For Al2AsP (Pmn2_1), we ask which biaxial strain in the (001) plane gives a volume per atom of 21.61 Å³, with a tolerance of 0.04 Å³, and answer it with PET-OMAD-S runs in UPET 0.3.1. Runs can be performed at -0.8, 0, +0.8 and +1.6 %, but not at any intermediate setting.

We start at +1.6 %, which gives 22.15 Å³. The result so far is too high. Since stretching a crystal usually gives it more volume, we move to +0.8 %, which gives 21.88 Å³. A straight line through the last two runs reaches the target at about 0.00 %. The nearest available setting, 0 %, gives 21.62 Å³. This is within the tolerance, so the search ends here after three runs.